Tuning the mean nearest-neighbour distance of ScGaSiGeO7 (P1) by biaxial strain in the (001) plane

Target: a mean nearest-neighbour distance of 1.750 Å for ScGaSiGeO7 (P1), within 0.001 Å. The setting varied is biaxial strain in the (001) plane, and the mean nearest-neighbour distance is calculated with PBEsol using VASP. Only the following settings can be checked: -3, -2, -1 and 0 %.

A first calculation at -1 % returns 1.744 Å.
Current result: too low. It is known that stretching a crystal usually moves its atoms apart. That points to 0 %, which gives 1.750 Å.
The result meets the target (1.750 Å) within tolerance. Search complete.